Finding the pressure at which MoH3F3 (R3m) reaches a target density

At what pressure does MoH3F3 (R3m) reach a density of 4.901 g/cm³, within 0.020 g/cm³? Calculations with rev-vdW-DF2 in VASP can answer that, as follows. Runs can be set up at 0, 4, 8 and 12 GPa, but not at any setting other than these.

Starting at 0 GPa, the calculation gives 4.425 g/cm³. The value so far is too low. Since pressure raises the density, the next setting to try is 4 GPa, which gives 4.605 g/cm³.

The linear estimate from the last two runs is about 10.6 GPa. The nearest setting I can use is 12 GPa, and it gives 4.890 g/cm³. That is within tolerance of the target, so the search stops here.